### Density of Ga2PN (P-4m2) as a function of strain along [100] under uniaxial stress

The aim is to find the strain along [100] under uniaxial stress at which the density of Ga2PN (P-4m2) reaches 4.85 g/cm³, within 0.01 g/cm³. This is determined by calculations with PBE in CP2K 2026.2. Runs can be carried out at -3.6, -2.4, -1.2 and 0 % only.

At 0 %, the starting point, the calculation returns 4.75 g/cm³.

At this stage the result is too low. It is known that stretching a crystal usually lowers its density. The search therefore moves to -2.4 %, where the calculated value is 4.82 g/cm³.

A straight line through the last two runs reaches the target at about -3.4 %. The nearest available setting is -3.6 %, which gives 4.85 g/cm³.

This result is within the tolerance, and the search ends after three runs.

A complete record of the runs described above, in the order of execution, is given below.

```
strain (%)  density (g/cm³)
0                      4.75
-2.4                   4.82
-3.6                   4.85
```